For LaTe (rock salt), which share of Te replaced by P gives a bulk modulus of 62.9 GPa, within 0.8 GPa? I find out by running PBEsol calculations in Quantum ESPRESSO. Keep in mind that the calculations cover just 0, 25, 50, 75 and 100 %. Values in between were not computed.

At 50 %, the first result is 71.8 GPa.

I am above the target and do not yet know in which direction to go. At 0 % I get 62.9 GPa. Close enough: the search finishes here, after two runs in total.